Selecting among crystals of space group P4/mmm by band gap

The aim here is to find which of 9 crystals of space group P4/mmm has a band gap of 2.61 eV within 0.10 eV, calculating the band gap with RPBE in GPAW for one candidate at a time. The geometries were taken from an earlier relaxation with PBEsol. The following table gives the known mean atomic mass of each candidate.

```
candidate,mean atomic mass (u)
HfTiC2,62.6
TiSn3O6,50.0
Hf2SnPb3O9,82.8
Hf2W2PbS6,102.2
TiPb3O6,76.5
Al2PtRh,88.0
Sr2HfTiO6,49.8
BaZr2SnO6,53.4
TiGe3O6,36.2
```

Since earlier results for crystals of space group P4/mmm mostly pair a higher mean atomic mass with a smaller band gap, candidates were chosen with this in mind. The first calculation, for Al2PtRh, gives a band gap of 0.00 eV. Since the result lies below the target, the next candidate has a lower mean atomic mass. It is Sr2HfTiO6, at 49.8 u, and it gives 2.56 eV. The value is close enough to 2.61 eV to identify this crystal as the one sought, after two runs.